### Matching a required Debye temperature within crystals that contain silicon

We search 14 crystals that contain silicon for one with a Debye temperature of 868.4 K to within 30.0 K, computing each candidate in turn with PBEsol in VASP. The table lists each candidate with its known mean atomic mass.

```
candidate	structure	mean atomic mass (u)
HfSiSe	P4/nmm	95.18
SiSe2	P4_12_12	62.01
CaIrSi3	I4mm	63.31
SnSiO4	P2_12_12	35.13
Zn2Si2AsP3	C2	44.35
Si4SnC5	P3m1	29.11
SiBPN4	R3	17.99
Zn4SiGeO8	P3m1	35.02
Si3Sn	Fmm2	50.74
Si3C	Imm2	24.07
LaNbSi2O8	I-4m2	34.66
Si7Ge	Amm2	33.65
LiCdAgSiSe4	I-4	71.40
SiGe3Sn2	P3m1	80.57
```

Among crystals that contain silicon, previous calculations indicate that those with a higher mean atomic mass tend to have a lower Debye temperature. The search uses this trend.

The search begins with Zn2Si2AsP3. Its calculated Debye temperature is 456.8 K.

To raise the result, the search moves to a lower mean atomic mass with SiBPN4 (17.99 u), which gives 861.1 K.

With the target of 868.4 K met, this crystal is the one sought, found after two runs.